At which biaxial strain in the plane normal to [001] does the shortest interatomic distance of WSe2 (rutile) reach 2.484 Å? A deviation of 0.003 Å is allowed. The runs use PBEsol in the unnamed code. The settings at which a calculation may be performed are restricted to -0.72, 0, +0.82 and +2.46 %.

The first result is 2.476 Å. It comes from the run at 0 %. So far the result was too low. It is known that stretching a crystal usually moves its atoms apart. That pointed to +2.46 % as the next setting. The run gave 2.521 Å.

A linear estimate puts the target near +0.44 %. The nearest setting available is +0.82 %. There the result is 2.490 Å. Between 0 % and +0.82 % there is no other setting. The target, 2.484 Å, falls between their results. Neither is close enough. The best result is 2.490 Å, from +0.82 %. Interpolating linearly gives an estimate of about +0.47 %.